Candidates are calculated one after another until one has a net spin moment per atom of 0.254 μB, within 0.040 μB. The pool holds 9 films that contain cobalt. The method is WC in FLEUR. The crystal structures had been relaxed beforehand with PBE. The density of states near the Fermi level of every candidate is known from earlier calculations. It is listed below.

```
candidate	crystal structure	film	DOS within 0.2 eV of the Fermi level (states/eV per atom)
Co2Pd7(110)	–	12 Å, Co at the surface	1.629
Co2WSi3(111)	–	12 Å, W at the surface	0.540
Co3Ir2Si5(110)	–	10 Å, Ir at the surface	0.478
CoPd(11-20)	R-3m	8.0 Å	1.263
Co2Ni2PdPt(001)	–	13 Å, Pd at the surface	1.294
LiCoO2(110)	P4/mmm	8.3 Å	0.502
AlCo2Ni2Pt(001)	–	13 Å, Al at the surface	1.155
Co2PdPt(110)	Pmmm	4.4 Å	1.356
Al2GaCo3(100)	–	8 Å, Ga at the surface	1.058
```

This search draws on earlier results for films that contain cobalt. In those, the net spin moment per atom was mostly larger when the density of states near the Fermi level was higher. The next candidate is chosen accordingly. The first candidate is AlCo2Ni2Pt(001). Its net spin moment per atom comes out as 0.741 μB. The target is lower. Hence Co2WSi3(111) is tried, whose density of states near the Fermi level is lower at 0.540 states/eV per atom. Its value is 0.000 μB. The value is too low. The search moves to a higher density of states near the Fermi level. For Al2GaCo3(100), with 1.058 states/eV per atom, the result is 0.361 μB. No match was found. For the wanted crystal, the density of states near the Fermi level should lie between 0.540 states/eV per atom and 1.058 states/eV per atom. This follows from the results so far and from the rule that guided the search. No candidate left untried falls between these values. The result nearest to this range was that of Al2GaCo3(100), at 0.361 μB.